The task is to find, among 9 crystals that contain magnesium, a crystal with a band gap of 1.2 eV, give or take 0.1 eV. Calculations with PBEsol, carried out in the unnamed plane-wave code, are made for one candidate after another.

The table below lists, for each candidate, the mean nearest-neighbour distance obtained in earlier calculations.

```
candidate     structure  mean nearest-neighbour distance (Å)
Y3Mg2Zn           P-3m1                               3.1510
MgCN2              R-3m                               1.4708
CaMg2ZnCd2S6         Cm                               2.4353
SrMg2Ag          P4/mmm                               3.0518
MgZrF6              R-3                               1.9897
MgC2           P4_2/mnm                               1.5512
MgCdSe2              Cm                               2.5842
SrMgO2           P4/mmm                               2.3891
La6MgZn          P4/mmm                               3.4427
```

In earlier results for crystals that contain magnesium, a larger mean nearest-neighbour distance has mostly been accompanied by a smaller band gap. We use this trend to decide which of the candidates to examine. Our first calculation is for SrMg2Ag, and it returns a band gap of 0.0 eV. The result falls short of the target. We therefore choose CaMg2ZnCd2S6, with its smaller mean nearest-neighbour distance of 2.4353 Å, and the calculation gives 2.1 eV. The linear estimate based on the two most recent results is a mean nearest-neighbour distance of about 2.6995 Å. MgCdSe2 comes closest among the remaining crystals, at 2.5842 Å, and gives 1.4 eV. The results gathered so far, read alongside the rule that steered the search, point to a mean nearest-neighbour distance somewhere between 2.5842 Å and 3.0518 Å for the crystal we are looking for. None of the remaining candidates lies in that range, so the search stops here. Of all the crystals computed, MgCdSe2 came nearest, at 1.4 eV.